### Searching crystals that contain calcium for a given Young's modulus

Which of 12 crystals that contain calcium has a Young's modulus of 59.64 GPa, within 4.00 GPa? Candidates are calculated one at a time, using PBE in the unnamed plane-wave code. Each candidate has a formation energy from earlier calculations. These are listed below.

| candidate | structure | formation energy (eV/atom) |
|---|---|---|
| CaZnO2 | P-6m2 | -2.01 |
| Ca4BiPO | I4mm | -1.60 |
| Ca2NbBiO6 | Amm2 | -2.42 |
| Ca2BrCl3 | P-6m2 | -2.21 |
| BaSrCa2N2Cl2 | R3m | -1.45 |
| CaAl2Ga2O7 | P-1 | -2.55 |
| CaLa2CdAg4 | P4/mmm | -0.28 |
| SrCaNb2O6 | P4/mmm | -2.77 |
| CaZn3O4 | Pm | -1.74 |
| Ca4SnPbO8 | P2/m | -2.30 |
| BaCaNCl | R3m | -1.42 |
| CaLiY6 | P-6m2 | 0.17 |

Earlier results cover crystals that contain calcium. In these, the Young's modulus is mostly lower where the formation energy is higher. The search uses this as a guide.

The search starts with SrCaNb2O6. The result is 194.13 GPa. That is too high. The next candidate has a higher formation energy: CaLa2CdAg4, at -0.28 eV/atom. It gives 36.48 GPa. This undershoots. The search turns to BaCaNCl, whose formation energy is lower at -1.42 eV/atom. The result is 59.06 GPa. This is the crystal sought. The search ends.